For ZrTi3O8 (Immm), runs with PBE in CP2K 2026.2 search for the biaxial strain in the (001) plane that brings the effective hole mass to 2.26 mₑ, within 0.01 mₑ. Before the calculations, each structure was relaxed with r2SCAN. At settings other than -1, 0, +1 and +2 %, no runs can be done.

A first calculation at 0 % returns 2.30 mₑ. One point cannot show which way lowers the value, so a second run is made at +2 %: 2.22 mₑ.

From the last two results, a straight line suggests roughly +1.0 %. The nearest choice is +1 %, which gives 2.26 mₑ. The target of 2.26 mₑ is met within the tolerance, and the search is complete after three runs.